Goal: a volume per atom of 42.08 Å³ for Cs2PtI6 (Fm-3m), within 0.07 Å³, set by biaxial strain in the (111) plane. All runs are r2SCAN+rVV10 calculations in VASP. Calculations can be set up at 0, +0.8, +1.6 and +2.4 % and at no other settings.

Run 1 is at 0 %: 40.67 Å³. The value is too low. Since stretching a crystal usually gives it more volume, the next run uses +0.8 %, which gives 41.15 Å³.

The last two runs, joined by a straight line, meet the target at roughly +2.35 %. The next run is at +2.4 %: 42.10 Å³. The result lies within the tolerance, and no further runs are needed.